Target: a change in volume per atom of -1.8 % for Ta2Si (I4/mcm), within 0.2 %, set by pressure. Runs use PBEsol in VASP. Calculations are available only at 4, 8, 12 and 16 GPa.

First run: 16 GPa, with -6.0 %. With the first run at an extreme setting giving too low a value, the search can continue on one side only. It continues with 12 GPa, which gives -4.7 %.

By a straight line through the last two results, the target lies at about 3.1 GPa. Run at the nearest setting, 4 GPa: -1.7 %. The target -1.8 % is met within the tolerance, which ends the search after three runs.